## HfN (rock salt): adjusting the biaxial strain in the (110) plane to reach a set Fermi velocity

Suppose we need HfN (rock salt) with a Fermi velocity of 10.779 ×10⁵ m/s, within 0.004 ×10⁵ m/s. Which biaxial strain in the (110) plane achieves this? Calculations with PBEsol in VASP 6.6.1 will tell. Calculations are available only at the following settings: -1.2, 0, +1.2 and +2.4 %.

The first run, at 0 %, gives 10.996 ×10⁵ m/s.

This is too high. With one point we cannot tell which way to go, so a second run is made at +1.2 %. It gives 10.780 ×10⁵ m/s. Here the result meets the target within the tolerance, and the search is complete after two runs.